This search seeks the biaxial strain in the (11-20) plane for which Ga2AsP (R3m) has a volume per atom of 21.13 Å³, with a tolerance of 0.05 Å³. Each run is a PBEsol calculation performed in the unnamed code. Calculations are available only at the following settings: -1.5, -0.75, 0, +0.75 and +1.5 %.

The initial setting is 0 %. This gives 21.34 Å³.

So far the value is too high. It is known that stretching a crystal usually gives it more volume. The search therefore moves to −0.75 %, and the result is 21.11 Å³. The result lies within the tolerance, so the search is concluded.